# HfTiPb2O6 (Fm-3m): reaching a target band gap by varying the biaxial strain in the (001) plane

Search for HfTiPb2O6 (Fm-3m): at what biaxial strain in the (001) plane is the band gap equal to 2.32 eV, within 0.01 eV? Each run is a PBEsol calculation in VASP 6.6.1. Runs are available only at 0, +0.75, +1.5 and +2.25 %.

The search starts at +2.25 %. The result is 2.18 eV. The first run used the setting at the end of the range, and its value was too low. Only settings on one side remain. The next run uses +1.5 % and gives 2.27 eV. A straight line through the two latest runs meets the target at about +1.08 %. At +0.75 %, the nearest setting, the run gives 2.32 eV. That is close enough to 2.32 eV. Search done after three runs.